The question here is at which biaxial strain in the (100) plane the strain normal to the plane of HfTiOs2As2 (Amm2) reaches 0.91 %, within 0.20 %. We answer it with calculations using PET-OMat-S in UPET 0.3.1. Calculations are available only at the following settings: -1, -0.5, +0.5 and +1 %.

A first calculation at -1 % yields 1.59 %.

At this point the result is too high. It is known that a crystal that is stretched in a plane usually gets thinner across it. The search therefore continues with +0.5 %, and the value becomes -1.13 %.

Drawing a straight line through the last two results, we expect the target at about -0.63 %. The run at -0.5 %, the nearest setting we can use, gives 0.84 %.

That is close enough to the target of 0.91 %, and the search ends after three runs.